Target: volume per atom of 18.18 Å³ (tolerance 0.80 Å³). Candidates: 14 crystals of space group I4/mmm that contain oxygen. Method: PBE, VASP, one candidate per run.

The following table lists the known mean atomic mass of each candidate.

```
candidate,mean atomic mass (u)
Nb2SnB2O,57.0
Ni2CuO3,38.2
Mg2HfO4,41.6
Rb2PdO2,61.9
Cd4O3,71.1
Sr2NbO2,60.0
PbO3,63.8
SbO6,31.1
La4O,114.3
Hf4O3,108.9
MgTl2O2,93.0
MnO3,25.7
In2CuO4,51.0
HfO3,56.6
```

Earlier results for crystals of space group I4/mmm that contain oxygen show that those with a higher mean atomic mass mostly have a larger volume per atom. This guides the choice of candidates.

In2CuO4 is calculated first. Result: 11.97 Å³. The value is too low. Cd4O3, whose mean atomic mass is higher at 71.1 u, is calculated next and gives 15.51 Å³. Fitting a straight line to the last two points gives a mean atomic mass of about 86.3 u. MgTl2O2, at 93.0 u, is the nearest match left. It yields 29.90 Å³. No untried candidate has a mean atomic mass in the interval from 71.1 u to 93.0 u, which is where the results so far and the search rule place the wanted crystal. The search therefore ended without finding it. The closest result was 15.51 Å³, obtained for Cd4O3.